I sought the biaxial strain in the (100) plane at which the band gap of GaAlN2 (Pmn2_1) comes to 2.6 eV with a tolerance of 0.1 eV, running PBEsol calculations in VASP at several settings. Calculations are available only at the following settings: -3, -1.5, 0, +1.5 and +3 %.

I started the search at 0 %, where the value comes out as 2.9 eV. The value is above the target, and a single run does not show which way to go. A second calculation at +1.5 % gives 2.6 eV. This meets the target of 2.6 eV within the tolerance, which concludes the search.